Using CP2K 2026.2 with revPBE+D3(BJ), we vary the thickness of a film with (100) faces for ZnGeN2 (Pna2_1) until its band gap comes to 1.09 eV, within 0.01 eV. The crystal structures had been relaxed with PBEsol before these calculations. Calculations can be done at 5.4, 8.2, 10.9 and 13.6 Å only, which sets the resolution of the answer.

A first run at 5.4 Å yields 1.59 eV.

Run one was made at the edge of the available settings. Its value was too high, which leaves settings on one side only. Setting 8.2 Å comes next and gives 1.16 eV.

The value moved toward the target without reaching it. At 10.9 Å, further on, the result is 1.11 eV.

Going further in the same direction, the run at 13.6 Å gives 1.09 eV.

This is within the tolerance, so the search stops here.